Search over biaxial strain in the (0001) plane for a wanted volume per atom of Pt6Si2Ge (P-6)

It was to be found at which biaxial strain in the (0001) plane the volume per atom of Pt6Si2Ge (P-6) comes to 15.036 Å³, within 0.010 Å³. For this, calculations were run with r2SCAN in VASP 6.6.1. No runs can be made at settings other than -1.5, 0, +1.5 and +3 %.

The search was started at +1.5 %, where 14.957 Å³ was obtained.

The run so far gave a value that is too low, and stretching a crystal usually gives it more volume. This points towards +3 %, which was run next and gave 15.037 Å³.

This agrees with the target of 15.036 Å³ within the tolerance. In total, two runs were made.